For In2O3 (R-3c), the task is to tune the share of In replaced by Sc until the mean nearest-neighbour distance is 2.13 Å to within 0.01 Å. The calculations were done with MACE-MPA-0 in MACE. Runs are limited to 0, 25, 50, 75 and 100 %, and no other settings are available.

I started at 0 % and got 2.16 Å.

That first value was too high, and because it came from the setting at the edge of the range, there's just one direction left to try. 25 % came next and gave 2.13 Å.

That sits within the tolerance of the target, so no further runs are needed. Total: two runs.